Searching among crystals that contain indium for a given band gap

Among 11 crystals that contain indium, we seek one whose band gap is 0.801 eV, to within 0.080 eV. Each candidate is calculated in turn with SCAN, using VASP 6.6.1. It should be mentioned that the crystal structures had been relaxed with PBE before these values were calculated.

We have at our disposal the mean atomic mass of each candidate, listed in the table below.

| candidate | structure | mean atomic mass (u) |
|---|---|---|
| Sc4AlInBN7 | Cm | 30.7 |
| Al3Ga2InN6 | Cm | 34.9 |
| Al2In2CdHgO8 | Pm | 51.8 |
| In3As2P | P3m1 | 87.5 |
| GaIn5SbAs4P | Pm | 91.4 |
| ScAlGaInO6 | Cm | 35.2 |
| ScGaIn3N5 | R3m | 52.9 |
| InGeSbS4 | I-4m2 | 62.5 |
| ScAl3In2N6 | Cm | 36.6 |
| GaInSbAs | P3m1 | 95.3 |
| Li4InAgSn2 | R-3m | 61.0 |

Earlier results for crystals that contain indium show that those with a higher mean atomic mass mostly have a smaller band gap. This guides the choice of the next candidate.

1. The first candidate is GaIn5SbAs4P. Its band gap comes out as 0.000 eV.
2. This is too low, so a crystal with a lower mean atomic mass is taken next: InGeSbS4, with a mean atomic mass of 62.5 u. It gives 0.000 eV.
3. The value lies below the target, which points to a crystal with a lower mean atomic mass. For Al2In2CdHgO8, with 51.8 u, the result is 0.820 eV.

The value is within the tolerance of the target, and this crystal is the one sought.